### Screening crystals of three elements for a given effective electron mass

The aim is to find, among 10 crystals of three elements, one with an effective electron mass of 0.405 mₑ to within 0.030 mₑ. Each candidate is calculated in turn with r2SCAN in VASP 6.6.1. For each candidate, the band gap is known from earlier calculations and is shown below.

| candidate | band gap (eV) |
|---|---|
| In6P5N (P31m) | 0.35 |
| ZrSiO4 (P321) | 5.16 |
| GeSnN2 (Ima2) | 0.94 |
| AlIn4As5 (I-4m2) | 0.48 |
| Y5In3O12 (P1) | 3.75 |
| AlIn3Te4 (Cmcm) | 0.51 |
| Zn4HgTe5 (I-4) | 1.26 |
| La2Si2O7 (C2/m) | 5.11 |
| Cd4Te3Se (Cm) | 0.92 |
| NaNO3 (R-3c) | 3.56 |

Candidates are chosen using a trend seen in earlier results for crystals of three elements. Those with a larger band gap mostly show a larger effective electron mass.

Starting with La2Si2O7, we obtain 0.666 mₑ.

The result exceeds the target. We move to a smaller band gap and take Y5In3O12 (3.75 eV), which yields 0.424 mₑ.

The result is close enough to 0.405 mₑ, and this crystal completes the search.